Among 14 point defects in crystals that contain tellurium, one with a change in volume per atom of -1.563 %, within 0.200 %, is sought. Candidates are calculated one at a time with PBE+D3(BJ) in GPAW.

The table lists the distance to the site's neighbours for each candidate, taken from earlier calculations.

```
candidate   crystal structure                                            defect  mean distance to neighbours (Å)
GaTe                    P-6m2                        Zn-doped, cell of 32 atoms                            2.574
ZrMoTeS3                 P3m1                                           16.7% I                            2.824
Ga2TeSe                 P-6m2                                          12.5% As                            2.471
TaWTeS3                  P3m1                                           16.7% N                            2.080
GaSbTe3                   R3m                                            25% Pb                            3.087
Sn2TeSeS2                P3m1  12.5% Ga, +1% biaxial strain in the (0001) plane                            2.832
Al4TeSeS2                P3m1                        Cl-doped, cell of 32 atoms                            2.627
Zr2AlAsTe2              P-4m2                                            25% Ge                            2.779
TiPtTe2Se2               P3m1                                          8.33% Bi                            2.737
Mo4TeS7                    Pm                                          12.5% Re                            2.494
WMoTeSe3                 P3m1                                           16.7% P                            2.429
Te                     P3_221                         I-doped, cell of 27 atoms                            3.247
HfTeS                    P3m1                        Sb-doped, cell of 27 atoms                            2.936
WMoTe2Se2                P3m1                        Bi-doped, cell of 24 atoms                            2.865
```

The choice rests on earlier results for point defects in crystals that contain tellurium, in which a larger distance to the site's neighbours mostly comes with a larger change in volume per atom. The first calculation, for Zr2AlAsTe2 with 25% Ge, gives -0.001 %. That lies above the target. Choosing a smaller distance to the site's neighbours leads to Zn-doped GaTe, at 2.574 Å, which gives -1.254 %. A linear estimate puts the target near a distance to the site's neighbours of 2.523 Å, so Mo4TeS7 with 12.5% Re, the nearest remaining at 2.494 Å, comes next. The result is -1.003 %. Against expectation, the value for Mo4TeS7 with 12.5% Re moves off target. Other factors besides distance to the site's neighbours play a part, and the search goes on. Since the value is too high, WMoTeSe3 with 16.7% P follows, with its smaller distance to the site's neighbours of 2.429 Å. The result is -1.520 %. This crystal is the one that was looked for, so the search ends here.